Finding the pressure that gives YCl3 (P6_3/m) a chosen lattice parameter a

For YCl3 (P6_3/m), we look for the pressure at which the lattice parameter a comes to 7.337 Å, within 0.020 Å. Each run is a calculation with r2SCAN in VASP. Calculations are available only at the following settings: 0, 1, 2 and 3 GPa.

Our starting point is 0 GPa, which gives 7.504 Å.

The value so far is too high. Since pressure usually shortens the lattice parameters, the next setting should lie on the side this indicates, so we try 1 GPa. It gives 7.351 Å.

This lies close enough to the target, and we stop here.